At what strain along [100] under uniaxial stress does the band gap of YScIn2N4 (P2/m) reach 1.80 eV, within 0.01 eV? Calculations with PBEsol in VASP answer this. Only -0.5, 0, +0.5 and +1 % are open to calculation.

A first calculation at 0 % gives 1.78 eV.

This is too low. With a single run the direction is unknown, so we test +1 % and get 1.71 eV.

A straight line through the last two results points to -0.29 %. The nearest setting we can use is -0.5 %. It gives 1.80 eV.

This meets the target, 1.80 eV, within the tolerance. The search took three runs.